### Which of the crystals of space group Fdd2 meets a set Young's modulus

This search looked for a Young's modulus of 64 GPa, within 9 GPa, among 11 crystals of space group Fdd2. The Young's modulus was computed candidate by candidate with PET-OMat-S in UPET.

The table below records the mean nearest-neighbour distance of each candidate, taken from earlier calculations.

\begin{tabular}{lr}
\hline
candidate & mean nearest-neighbour distance (Å) \\
\hline
Au2O3 & 2.000 \\
Nb3AsP2 & 2.564 \\
Al2O3 & 1.824 \\
Eu2AlPd2 & 2.791 \\
MoSiGe & 2.577 \\
TiAlAs & 2.645 \\
Ca2AlPd2 & 2.740 \\
ZrHfN2 & 2.270 \\
CoCuSb4 & 2.552 \\
WSiGe & 2.630 \\
CrCoSb4 & 2.603 \\
\hline
\end{tabular}

Earlier data on crystals of space group Fdd2 linked a larger mean nearest-neighbour distance with a lower Young's modulus in most cases. This relation, limited to crystals of space group Fdd2, directed the search.

The search began with Nb3AsP2, which gave 249 GPa.

Too high. A larger mean nearest-neighbour distance was sought, and Eu2AlPd2, at 2.791 Å, gave 62 GPa.

This crystal met the target, so the search stopped here.